Adjusting thickness of a film with (10-10) faces to reach a target density of states near the Fermi level for ZrTa2N3 (P-62m)

At which thickness of a film with (10-10) faces does the density of states near the Fermi level of ZrTa2N3 (P-62m) equal 0.35 states/eV per atom, within 0.01 states/eV per atom? PBE calculations in VASP are used to answer this. Runs are available at 4.6, 9.2, 13.7 and 18.3 Å and at no intermediate or further settings.

The first run, at 4.6 Å, gives 0.56 states/eV per atom.

The first run used a setting at one end of the available range, and the result was too high. Only settings on one side are therefore left, and 9.2 Å was run next. It gave 0.39 states/eV per atom.

The change was in the right direction but too small. Going further, to 13.7 Å, gives 0.37 states/eV per atom.

The last step did not go far enough, although the direction was correct. The run at 18.3 Å gives 0.35 states/eV per atom.

Since this is close enough to 0.35 states/eV per atom, the search is complete.

The table below lists all runs described above in the order in which they were carried out.

| thickness (Å) | DOS within 0.2 eV of the Fermi level (states/eV per atom) |
|---|---|
| 4.6 | 0.56 |
| 9.2 | 0.39 |
| 13.7 | 0.37 |
| 18.3 | 0.35 |